Finding a crystal with a target volume per atom among crystals that contain tin

We look for a volume per atom of 12.721 Å³, within 0.600 Å³, among 11 crystals that contain tin, calculating one candidate at a time with rev-vdW-DF2 in VASP 6.6.1. We already have the mean atomic mass for all of them, as listed below.

| candidate | structure | mean atomic mass (u) |
|---|---|---|
| SnPb2I6 | P3m1 | 144 |
| ZrGeSn2Se4S4 | P3m1 | 70 |
| Sr2Sn2As3Cl3 | Cm | 74 |
| LiSn2B4 | Amm2 | 41 |
| Sn2Te3Se | P3m1 | 117 |
| NbSnTe4 | P-6m2 | 120 |
| InNiCuSn | Pmn2_1 | 89 |
| PdSnSe4 | P2/m | 90 |
| Ga2Sn2O5 | P-3m1 | 51 |
| ZnGe2SnO5 | P3m1 | 45 |
| MoSnSe2S2 | P2/m | 73 |

Earlier results for crystals that contain tin show that those with a higher mean atomic mass mostly have a larger volume per atom. We use this to guide the choice.

1. First comes NbSnTe4: 29.020 Å³.
2. That is too high, so the next crystal should have a lower mean atomic mass: Ga2Sn2O5, with 51 u. It gives 12.817 Å³.

This crystal meets the target within the tolerance, and the search ends after two runs.